Here is our question. At which biaxial strain in the (001) plane does the in-plane stress of Zn5SeS4 (I-4m2) reach 1.80 GPa, within 0.20 GPa? We answer it with Stillinger-Weber calculations in LAMMPS 22 Jul 2025. Only the following settings can be chosen for a run: -2.4, -1.2, +1.2 and +2.4 %.

First we try -1.2 %. We obtain -1.18 GPa.

The current value is too low. Here the physics helps, since more stretching needs more tensile stress. The next setting is therefore +2.4 %. It gives 2.36 GPa.

One result is above the target and one is below. They come from -1.2 % and +2.4 %. So we run at +1.2 %, between them, and obtain 1.13 GPa.

We are left with two neighbouring settings, +1.2 % and +2.4 %. Their results enclose the target, 1.80 GPa. Still, neither is close enough. The best we have is +2.4 %, which gives 2.36 GPa. A linear estimate puts the target at about +1.9 %.